**The thickness of a film with (100) faces at which GaAlN2 (Pmn2_1) reaches a desired electron affinity**

We look for the thickness of a film with (100) faces that brings the electron affinity of GaAlN2 (Pmn2_1) to 3.919 eV, within 0.020 eV, using PBE calculations in VASP. Only the settings 4.8, 6.3, 7.9 and 9.5 Å are available for calculation.

We start at 7.9 Å and obtain 3.613 eV.

We are below the target but cannot yet tell which way to move, so the next run uses 4.8 Å and returns 3.910 eV. This one is within the tolerance, and the search finishes.